## Screening crystals of space group P4/mmm by maximum zone-centre phonon frequency without LO shift

The task: find, among 14 crystals of space group P4/mmm, a crystal whose maximum zone-centre phonon frequency without LO shift equals 331 cm⁻¹ to within 20 cm⁻¹. SevenNet-0 calculations in SevenNet handle one candidate at a time. We start from the volume per atom of the candidates, which earlier calculations provide and the following table shows.

| candidate | volume per atom (Å³) |
|---|---|
| HfTaO4 | 10.710 |
| Sr2HfTaO6 | 13.849 |
| BaCaNb2O6 | 13.802 |
| Rb2SnPbF6 | 22.274 |
| Cd2Fe6CN | 11.646 |
| ScFe2CuS4 | 15.954 |
| SrCaRu2O6 | 12.388 |
| BaCaRu2O6 | 12.761 |
| BaLaNi2O6 | 12.182 |
| CaYPS | 23.019 |
| MnFe2NiPt2 | 12.377 |
| SrCaGe2O6 | 11.194 |
| LaYAl2O6 | 10.679 |
| Sr2SbF | 30.038 |

We let earlier results guide the choice: for crystals of space group P4/mmm, the maximum zone-centre phonon frequency without LO shift is mostly lower where the volume per atom is larger. CaYPS comes first. Its maximum zone-centre phonon frequency without LO shift is 259 cm⁻¹. Since the value is too low, we choose Rb2SnPbF6, with a smaller volume per atom of 22.274 Å³, and obtain 347 cm⁻¹. With 347 cm⁻¹, Rb2SnPbF6 answers the question after two runs.